## Finding the strain along [001] under uniaxial stress that gives TaAgW3 (Cm) a set density

At which strain along [001] under uniaxial stress would the density of TaAgW3 (Cm) come to 16.32 g/cm³, within 0.02 g/cm³? We answered this with EAM runs in LAMMPS 22 Jul 2025. The search was limited to the settings for which runs were possible, namely -2, -1, 0, +1 and +2 %.

At 0 %, the first result was 16.47 g/cm³. Because stretching a crystal usually lowers its density, and the value so far was too high, we moved to +1 %. It gave 16.39 g/cm³. A linear estimate from the last two runs put the target near +1.9 %, so we ran at +2 %, the closest setting available. It gave 16.32 g/cm³. This met the target of 16.32 g/cm³ within the tolerance after three runs in total.